The question considered is which of 9 films with (11-20) faces reaches an ionisation energy of 4.756 eV, with a tolerance of 0.060 eV. The ionisation energy is computed candidate by candidate, with PBE in VASP. The band gap of each candidate is known from earlier calculations and is listed below.

```
candidate          crystal structure                   film  band gap (eV)
LuAlO3(11-20)                    R3c                 10.5 Å          3.707
Al5B5P2N8(11-20)                   –  7 Å, P at the surface          1.687
Pb3Te2Se(11-20)                P-3m1                  9.1 Å          0.999
ScInCdO4(11-20)                  R3m                  7.0 Å          1.498
Ga2In3As4P(11-20)                R3m                  4.2 Å          1.571
Y2O3(11-20)                    P-3m1                  7.3 Å          2.719
MnCdPI(11-20)                   P3m1                  3.9 Å          0.450
MgO(11-20)                  P6_3/mmc                  3.5 Å          3.024
CsMgICl2(11-20)                    –  7 Å, I at the surface          3.444
```

In earlier results for films with (11-20) faces, the ionisation energy was mostly higher when the band gap was larger. This tendency is used to select among the candidates.

LuAlO3(11-20) is taken first. Its ionisation energy comes out as 6.284 eV. The value is above the target. Next comes a crystal with a smaller band gap: Pb3Te2Se(11-20), at 0.999 eV. Its result is 4.796 eV. This crystal is the one that was sought, and the search ends here.